At which pressure does the lattice parameter c of Ga2In3As2P3 (R3m) reach 49.894 Å, within 0.040 Å? Calculations with PBEsol in the unnamed plane-wave code answer this. Calculations are available only at the following settings: 0, 1, 2, 3 and 4 GPa.

A first run at 0 GPa yields 50.305 Å. The value so far is too high. Since pressure usually shortens the lattice parameters, the next setting should lie on the side this indicates, so we try 1 GPa. It gives 50.081 Å. If we draw a straight line through the last two results, it meets the target near 1.8 GPa. We run at 2 GPa, the closest setting available, and obtain 49.870 Å. The search therefore ends after three runs, since the result is within the tolerance.